# Finding the share of P replaced by As at which LaP (rock salt) reaches a target Young's modulus

The Young's modulus of LaP (rock salt) should come to 107.61 GPa, within 0.60 GPa. Calculations in Quantum ESPRESSO with PBEsol show at which share of P replaced by As this happens. Runs are possible only at 0, 25, 50, 75 and 100 %.

A run at 100 % opens the search with 105.30 GPa.

The first run sits at an end of the available range, and its value is too low. This leaves settings on one side only. The next run uses 50 % and gives 110.31 GPa.

A straight line through the last two runs reaches the target near 77 %. The nearest available setting is 75 %, which gives 107.80 GPa.

With 107.80 GPa at 75 %, the search ends after three runs.

The following table gives every run, in the order it was made.

```
share replaced (%)	Young's modulus (GPa)
100	105.30
50	110.31
75	107.80
```